# A search among crystals that contain lanthanum for a prescribed minimum direct gap

Objective: one of 14 crystals that contain lanthanum with a minimum direct gap of 2.51 eV, to within 0.20 eV. Method: r2SCAN+rVV10 in VASP, one candidate per run. Previously calculated mean nearest-neighbour distances for all candidates are as follows.

| candidate | structure | mean nearest-neighbour distance (Å) |
|---|---|---|
| La2GeBr2 | R-3m | 3.078 |
| La2MgO4 | I4/mmm | 2.127 |
| KLaTe2 | R-3m | 3.313 |
| LaYAl2O6 | P-3m1 | 1.941 |
| LaLuAl2O6 | P4/mmm | 1.996 |
| LaHS | P4/nmm | 2.642 |
| LaYScAlO6 | R3 | 2.019 |
| LaMgNO | P4/mmm | 2.335 |
| CsKLaAgCl6 | F-43m | 2.912 |
| LaLuAl2O6 | Imm2 | 1.972 |
| LaSc3N4 | P-43m | 2.163 |
| LaYO3 | P3m1 | 2.324 |
| LaAlO3 | Imma | 2.016 |
| LaAlO3 | cubic perovskite | 2.044 |

Earlier results for crystals that contain lanthanum show that a larger mean nearest-neighbour distance mostly accompanies a smaller minimum direct gap. This trend guides the choice of candidates.

The first calculation, for LaYAl2O6, yields 4.37 eV. The next candidate, LaYO3, has a larger mean nearest-neighbour distance of 2.324 Å, chosen because the last result was too high. Its result is 4.83 eV. The result for LaYO3 moved away from the target, contrary to the rule of thumb, indicating that mean nearest-neighbour distance is not the only factor. The next candidate, CsKLaAgCl6, has a larger mean nearest-neighbour distance of 2.912 Å, chosen because the last result was too high. Its result is 4.02 eV. Since the result is too high, the next candidate has a larger mean nearest-neighbour distance. KLaTe2, with 3.313 Å, gives 2.43 eV. The crystal therefore matches the target of 2.51 eV within tolerance, after four runs.